# TiIr2RuO8 (Pmmm): locating a target mean nearest-neighbour distance as a function of biaxial strain in the (001) plane

A target mean nearest-neighbour distance of 1.9763 Å for TiIr2RuO8 (Pmmm), within 0.0010 Å, is approached by varying the biaxial strain in the (001) plane, with each run computed using PBE in the unnamed plane-wave code. The accessible settings were limited to -1, 0, +1 and +2 %, and no intermediate values were considered.

The search is started at -1 %, where 1.9663 Å is obtained.

+1 % was tried next, because the value so far was too low and stretching a crystal usually moves its atoms apart. It gave 1.9848 Å.

A linear estimate from the last two runs places the target near +0.1 %, so the closest available setting, 0 %, is used next and yields 1.9763 Å.

The target of 1.9763 Å is thus met within the tolerance, and no further runs were required.

The following table gives all runs described above, in the sequence in which they were carried out.

| strain (%) | mean nearest-neighbour distance (Å) |
|---|---|
| -1 | 1.9663 |
| 1 | 1.9848 |
| 0 | 1.9763 |